Target: a maximum zone-centre phonon frequency without LO shift of 603.1 cm⁻¹, within 20.0 cm⁻¹. Candidates: 14 crystals of space group P-3m1. Method: PBE in VASP, one calculation at a time.

Below is the bulk modulus for each candidate, taken from earlier calculations.

\begin{tabular}{lr}
\hline
candidate & bulk modulus (GPa) \\
\hline
Ge2PbS3 & 58.76 \\
K2BaS2 & 25.01 \\
Ta2VC3 & 308.17 \\
BaCd2P2 & 51.24 \\
CsAu3O2 & 9.15 \\
TiMoN2 & 311.55 \\
Rb2LiFeF6 & 23.17 \\
HfMoN2 & 287.95 \\
BaMg2Bi2 & 31.89 \\
NaLiTa2O4 & 158.50 \\
Na3ICl2 & 20.55 \\
Y2InN3 & 157.42 \\
AlInCu2Se4 & 51.65 \\
Cs2GaAgCl6 & 9.65 \\
\hline
\end{tabular}

In crystals of space group P-3m1, the maximum zone-centre phonon frequency without LO shift is mostly higher where the bulk modulus is higher. Earlier results show this, and we use it to choose. The first candidate is HfMoN2. Its maximum zone-centre phonon frequency without LO shift comes out at 543.6 cm⁻¹. The last result is too low. So a crystal with a higher bulk modulus is next: TiMoN2, with 311.55 GPa. It gives 594.5 cm⁻¹. That is close enough to 603.1 cm⁻¹. This crystal is the answer.